I searched for the biaxial strain in the (001) plane at which the mean nearest-neighbour distance of MnCoNi5Pt (Pmmm) comes to 2.520 Å, with a tolerance of 0.002 Å, running PBE in Quantum ESPRESSO. The only settings I can do runs at are -1.5, -1, -0.5 and 0 %.

I started at -1.5 % and got 2.495 Å.
The result so far is too low, and stretching a crystal usually moves its atoms apart. That points to -1 %, and the run there gave 2.508 Å.
From a linear estimate on the last two runs, the target should be at about -0.54 %. I went with -0.5 %, the nearest option, and it gives 2.521 Å.
This one is on target: -0.5 % gives 2.521 Å. In total I needed three runs.

I've put every run from above into the table below, in chronological order.

```
strain (%)  mean nearest-neighbour distance (Å)
-1.5                                      2.495
-1                                        2.508
-0.5                                      2.521
```